**Screening of crystals of space group P3m1 that contain carbon for a target formation energy**

It was to be determined which of 12 crystals of space group P3m1 that contain carbon has a formation energy of 1.1093 eV/atom within 0.0600 eV/atom. Candidates were calculated one after the other using GPAW 26.7.0 at the PBEsol level.

From earlier calculations, the following values of volume per atom are available for the candidates.

\begin{tabular}{lr}
\hline
candidate & volume per atom (Å³) \\
\hline
TaNbSi3C5 & 11.762 \\
Zr3Ti3C4 & 13.741 \\
Sn3C & 22.935 \\
HfGe3Pb5C3 & 22.122 \\
GeSiC2 & 11.203 \\
Ta3Nb4VC4 & 13.356 \\
MoSi2C3 & 11.129 \\
Ge3Sn2C & 22.262 \\
Si12SnC3 & 16.719 \\
PtSnPb4C4 & 19.115 \\
TiTaC & 13.160 \\
TaSi3SnC3 & 13.749 \\
\hline
\end{tabular}

Among crystals of space group P3m1 that contain carbon, a larger volume per atom has mostly been found together with a higher formation energy in earlier results. The choice of the next candidate is guided by this.

1. The search was started with MoSi2C3. Its formation energy was found to be 0.1347 eV/atom.
2. A result below the target was obtained, so PtSnPb4C4 was selected, having a larger volume per atom of 19.115 Å³. The calculation gave 1.1364 eV/atom.

This crystal meets the tolerance and is recorded as the result of the search, which required two runs.